# Screening films with (001) faces for a target work function

Which of 10 films with (001) faces has a work function of 4.53 eV, within 0.06 eV? We calculate the work function one candidate at a time with PBE in GPAW.

The table below gives the mean nearest-neighbour distance of each candidate, taken from earlier calculations.

| candidate | crystal structure | film | mean nearest-neighbour distance (Å) |
|---|---|---|---|
| BaZn2(001) | Imma | 6.1 Å | 2.80 |
| VB(001) | Cmcm | 7.4 Å | 1.97 |
| CoCu2(001) | I4/mmm | 16.9 Å | 2.50 |
| KMnS2(001) | C2/c | 7.3 Å | 2.46 |
| W2MoSi6(001) | – | 10 Å, W at the surface | 2.57 |
| ScBN2(001) | C2/m | 9.9 Å | 1.66 |
| AlCu(001) | – | 7 Å, Al at the surface | 2.53 |
| TaAl12(001) | Im-3 | 7.7 Å | 2.72 |
| Li(001) | fcc | 17.2 Å | 3.04 |
| MgZn(001) | C2/m | 18.4 Å | 2.78 |

Previous results for films with (001) faces suggest that their work function mostly falls as the mean nearest-neighbour distance rises, being smaller where the mean nearest-neighbour distance is larger. This relation guided which candidates were tried.

For the first candidate, Li(001), the calculation gives 3.13 eV. To raise the result, we choose a crystal with a smaller mean nearest-neighbour distance, CoCu2(001) at 2.50 Å, which gives 4.55 eV. Since this result lies within the tolerance, the crystal is the one sought, and no further candidates were needed.